At what biaxial strain in the plane normal to [111] does SnTe (rock salt) have a volume per atom of 30.99 Å³, within 0.04 Å³? Calculations with LDA in the unnamed code answer this. Runs exist for -2.5, -2.08, -1.67, -1.25, -0.83, 0, +1.25, +1.67, +2.08 and +2.5 % only.

The search begins at 0 %, with a result of 30.30 Å³. Given that stretching a crystal usually gives it more volume, and that the present result is too low, the search continues with +1.67 %. The value there is 30.77 Å³. A straight line through the last two runs reaches the target at about +2.45 %. The nearest available setting is +2.5 %, which gives 30.99 Å³. Here the result is close enough to 30.99 Å³ to fall within the tolerance, which ends the search.